### Search for a target surface energy among films with (11-20) faces

I was looking for one among 12 films with (11-20) faces with a surface energy of 0.804 J/m², to within 0.100 J/m². Each candidate was calculated in turn in UPET using PET-MAD-S 1.6. Values of mean nearest-neighbour distance for all candidates were available from earlier calculations, as follows:

| candidate | crystal structure | film | mean nearest-neighbour distance (Å) |
|---|---|---|---|
| AlAgO2(11-20) | R-3m | 7.3 Å | 1.8893 |
| In2SbP(11-20) | P3m1 | 6.6 Å | 2.6034 |
| ScTaC2(11-20) | R-3m | 9.5 Å | 2.1306 |
| Pb5Te2Se2S(11-20) | R3m | 8.8 Å | 2.8655 |
| Al3GaAs3P(11-20) | R3m | 10.0 Å | 2.4017 |
| ScGaN2(11-20) | P3m1 | 8.4 Å | 1.9429 |
| MgZnTe2(11-20) | P3m1 | 6.6 Å | 2.6395 |
| Y4InAgHg2(11-20) | R-3m | 10.3 Å | 3.1191 |
| Pb5Te2S3(11-20) | R-3m | 6.5 Å | 2.8391 |
| ZnHgTeSe(11-20) | P3m1 | 6.5 Å | 2.5083 |
| Sc2TaNbN4(11-20) | P-6m2 | 4.6 Å | 2.0438 |
| Co2NiSi6(11-20) | P-3m1 | 7.5 Å | 2.2771 |

Earlier results for films with (11-20) faces showed that those with a larger mean nearest-neighbour distance mostly had a lower surface energy, so I used that to guide the choice.

First I calculated Sc2TaNbN4(11-20). Its surface energy was 3.085 J/m².

The result was above the target, so the next candidate needed a larger mean nearest-neighbour distance. I chose Pb5Te2Se2S(11-20) (2.8655 Å), which gave 0.262 J/m².

A straight line through the last two results put the target at a mean nearest-neighbour distance of about 2.7077 Å. Of the crystals left, MgZnTe2(11-20) came nearest (2.6395 Å), and it gave 0.337 J/m².

Too low, so I moved to a smaller mean nearest-neighbour distance and tried ZnHgTeSe(11-20), whose mean nearest-neighbour distance is 2.5083 Å. The result was 0.263 J/m².

The step to ZnHgTeSe(11-20) led away from the target, against expectation, so the mean nearest-neighbour distance did not tell the whole story. The search continued. Since the value was too low, I went for Al3GaAs3P(11-20), with a smaller mean nearest-neighbour distance of 2.4017 Å. It came out at 0.827 J/m².

With this crystal inside the tolerance, the search was complete after five runs.